**Search among crystals that contain mercury by volume per atom**

Which of 10 crystals that contain mercury has a volume per atom of 30.400 Å³, within 0.500 Å³, is determined by calculating the volume per atom for one candidate at a time with PBEsol in VASP 6.6.1.

For every candidate, the mean atomic mass is available in advance, as listed here.

```
candidate             mean atomic mass (u)
Cd5HgTe6 (P3m1)                     127.35
K2Hg2BiSb (P-6m2)                   135.02
Zn2Hg2Sb2BrCl (P3m1)                111.35
Ti3Hg (Cu3Au type)                   86.05
HgGeTeSe (P4/mmm)                   119.95
Hg5Te2Se2S (Imm2)                   144.82
Zn2HgPb (F-43m)                     134.64
Ag2HgSnSe2S2 (Fmm2)                  94.64
CdCu4HgSi2Se8 (Pm)                   78.45
Hg2P3Cl (C2/c)                       88.26
```

Among crystals that contain mercury, a higher mean atomic mass has mostly gone with a larger volume per atom in earlier results. The choice of candidate is guided by this.

For Ag2HgSnSe2S2, the first candidate, a volume per atom of 25.604 Å³ is obtained. A higher mean atomic mass is sought because the last value is too low. The candidate Zn2Hg2Sb2BrCl (111.35 u) is taken and gives 30.124 Å³. The result for Zn2Hg2Sb2BrCl, 30.124 Å³, meets the target.